Matching a target electron affinity within films that contain phosphorus

The task is to find, among 12 films that contain phosphorus, one with an electron affinity of 4.8 eV ± 0.1 eV. The candidates are calculated one after another with LAK in VASP 6.6.1. The structures used here come from an earlier relaxation with r2SCAN.

Earlier calculations give the following values of band gap for the candidates.

```
candidate         crystal structure    film  band gap (eV)
GaBP2(11-20)                    R3m   7.1 Å          1.193
GaP(110)                zinc blende   5.8 Å          0.939
Al3GaInP5(11-20)                R3m   3.9 Å          2.653
In3SbAsP(100)                  Imm2   8.7 Å          1.041
Ag3PS4(100)                  Pmn2_1  15.1 Å          2.279
Al3AsPN(010)                   Imm2   7.4 Å          1.232
In3As2P(100)                   Imm2   8.5 Å          1.498
GaInP2(11-20)                  P3m1  10.0 Å          1.962
CaZn2P2(11-20)                P-3m1   8.0 Å          1.801
P3N5(100)                      Imm2   3.9 Å          0.169
CaCd2P2(11-20)                P-3m1   8.5 Å          1.236
AlGaIn3P5(11-20)                R3m   8.1 Å          1.938
```

For films that contain phosphorus, earlier results suggest that a larger band gap usually comes with a smaller electron affinity, so the choice follows that trend. First, P3N5(100) is calculated, with an electron affinity of 5.0 eV. A candidate with a larger band gap should bring the value down. The next one is GaP(110), whose band gap is 0.939 eV, and it gives 4.8 eV. Its result lies within the tolerance, so this is the crystal that was looked for.